**Finding the strain along [110] under uniaxial stress that gives Al4CuRh (I422) a chosen transverse strain**

My aim was to find the strain along [110] under uniaxial stress for which the transverse strain of Al4CuRh (I422) comes to 0.7 % with an accuracy of 0.1 %. I did this with PBE in GPAW. Only -2, -1, +1 and +2 % could be used as settings in my runs.

I began with a run at +2 %, which gave −0.6 %. The value so far was too low. Since a crystal that is stretched in one direction usually shrinks across it, I moved to −1 %, which gave 0.3 %. A straight line through the last two runs reaches the target at about −2.3 %. The nearest setting I could use was −2 %, and it gave 0.7 %. That is close enough to the target of 0.7 %, and the search ended after three runs.